The goal is the strain along [100] under uniaxial stress at which Ta2O5 (Cmmm) has a band gap of 2.20 eV, to within 0.01 eV. Runs use PBE in GPAW 26.7.0. The crystal structures were relaxed beforehand with r2SCAN. Runs are restricted to -0.8, 0, +0.8 and +1.6 %, and no other settings can be requested.

We start at −0.8 % and obtain 2.24 eV. +0.8 % is tried next and gives 2.17 eV. It was the only direction left, because the first run used an extreme setting and its value was too high. A linear estimate from the last two points puts the target near +0.11 %. We run at 0 %, the closest setting, and get 2.20 eV. This is within the tolerance, so the search ends.

The runs discussed on this page are summarised in the table below, in the order they were made.

| strain (%) | band gap (eV) |
|---|---|
| −0.8 | 2.24 |
| 0.8 | 2.17 |
| 0 | 2.20 |